Adjusting the pressure to set the density of ScB2 (P6/mmm)

The aim here is to find the pressure at which ScB2 (P6/mmm) has a density of 3.681 g/cm³, to within 0.007 g/cm³, using PET-MAD-S 1.6 in UPET. Runs can be carried out at 0, 1.5, 3 and 6 GPa but not in between or beyond these settings.

At 1.5 GPa, the starting point, the result is 3.703 g/cm³.

So far the value is too high. Since pressure raises the density, the next run moves to the side that this points to, with 0 GPa, and gives 3.668 g/cm³.

Settings 0 GPa and 1.5 GPa are neighbours, and the target of 3.681 g/cm³ lies between their results. Both are outside the tolerance, so the search ends here without success. Of the two, 0 GPa is closer, at 3.668 g/cm³. Joining the two results with a straight line suggests the target would be reached at about 0.6 GPa.